Which of 15 crystals of space group I-42d reaches a transverse speed of sound of 2.816 km/s, within 0.100 km/s? We answer this with r2SCAN in the unnamed plane-wave code, calculating one candidate at a time.

Below, we list the mean atomic mass that is already known for each candidate.

```
candidate  mean atomic mass (u)
AlInP2                       51
ZnSiP2                       39
SnO2                         50
AlInAs2                      73
InCuSe2                      84
InAlSb2                      96
GaAgSe2                      84
LiGaTe2                      83
ZnGeSb2                      95
InCuTe2                     108
MgSiAs2                      51
AlCuSe2                      62
CdSnAs2                      95
CO2                          15
ZnGeAs2                      72
```

Earlier results for crystals of space group I-42d show that those with a higher mean atomic mass mostly have a lower transverse speed of sound. This guides the choice among the candidates.

The first candidate is InCuSe2, with a transverse speed of sound of 2.023 km/s.

To raise the value, the next candidate is ZnGeAs2, with a lower mean atomic mass of 72 u. It gives 2.879 km/s.

ZnGeAs2 meets the target with 2.879 km/s, after two runs.